Which of 13 crystals that contain tantalum has a minimum direct gap of 2.8 eV, within 0.1 eV? We calculate the minimum direct gap for one candidate at a time, using PBE in Quantum ESPRESSO.

The table below lists the formation energy of each candidate. These values come from earlier calculations.

| candidate | structure | formation energy (eV/atom) |
|---|---|---|
| NaLiTaNbS6 | R3 | -0.9370 |
| MgTa2SnO8 | Amm2 | -2.2980 |
| TaTlO4 | Cmc2_1 | -1.8903 |
| TaNbAl2Fe4 | R-3m | -0.3957 |
| Na6TaNbO16 | C2 | -1.3447 |
| Ta2PbAs2O9 | I4/mmm | -1.8258 |
| SrLaTaZnO6 | F-43m | -2.7210 |
| YTaO4 | I-4m2 | -3.2085 |
| ScTaPd2Ge2 | R3m | -0.5663 |
| LaTaSi2O8 | I-4m2 | -2.8278 |
| TaBiO4 | Cmmm | -2.0762 |
| LaTaPb2O6 | C2/m | -2.3054 |
| Cs3Ta2NbO9 | P-3m1 | -2.3375 |

Earlier results for crystals that contain tantalum show a trend. Those with a higher formation energy mostly have a smaller minimum direct gap. I used this to choose the next candidate. We start with LaTaSi2O8. The result is 3.1 eV. That value is too high. We move to a higher formation energy and take SrLaTaZnO6, whose formation energy is -2.7210 eV/atom. The result is 2.9 eV. That matches the target of 2.8 eV within the tolerance. The search ends with this crystal.